The longitudinal speed of sound of crystals that contain scandium: a targeted search

Among 8 crystals that contain scandium, a crystal is sought whose longitudinal speed of sound equals 8.5 km/s to within 0.2 km/s. Candidates are calculated one after the other with PET-OMAD-S in UPET.

The table below lists the candidates together with their mean atomic masses, which are already known.

```
candidate              mean atomic mass (u)
ScAuGe (half-Heusler)                 104.9
ScAsO4 (I4_1/amd)                      30.6
Sc3AlN4 (Imm2)                         27.2
Sc2AsN (Cm)                            44.7
Sc2SnTe4 (I-4m2)                      102.7
LuSc3Au4Sn4 (P-43m)                   131.0
YScIn2N4 (P2/m)                        52.4
ScZr3N4 (Pm-3m)                        46.8
```

Earlier results for crystals that contain scandium show that those with a higher mean atomic mass mostly have a lower longitudinal speed of sound. This guides the choice of candidates.

A first calculation for Sc2SnTe4 yields 3.8 km/s.

Since the value is too low, a candidate with a lower mean atomic mass follows, namely Sc3AlN4 with 27.2 u. The calculation gives 8.6 km/s.

Having reached the target after two runs, the search ends with this crystal.